**Searching among crystals of two elements for a chosen Young's modulus**

Task: among 13 crystals of two elements, locate one whose Young's modulus lies within 10 GPa of 322 GPa. Each candidate gets its own AM05 calculation in VASP 6.6.1.

Earlier calculations give the mean nearest-neighbour distance for each candidate, listed in the table below.

```
candidate     structure  mean nearest-neighbour distance (Å)
NaBr          NiAs type                                3.033
LaP           rock salt                                2.991
Au3Pd        Cu3Au type                                2.842
HfOs          CsCl type                                2.784
AlCl3              R-3c                                2.340
InN         zinc blende                                2.161
Mg2Si      antifluorite                                2.740
LaB6              Pm-3m                                1.846
BeS         zinc blende                                2.100
OsSi          CsCl type                                2.538
InAu2            I4/mmm                                2.821
ZrC           rock salt                                2.333
GaIr3        Cu3Au type                                2.707
```

For crystals of two elements, earlier results link a larger mean nearest-neighbour distance to a lower Young's modulus in most cases. That guides which candidate comes next.

We start with InN and get 142 GPa.

Below target, so a smaller mean nearest-neighbour distance is next: LaB6 (1.846 Å) gives 321 GPa.

This crystal fits 322 GPa, so the search closes after two runs.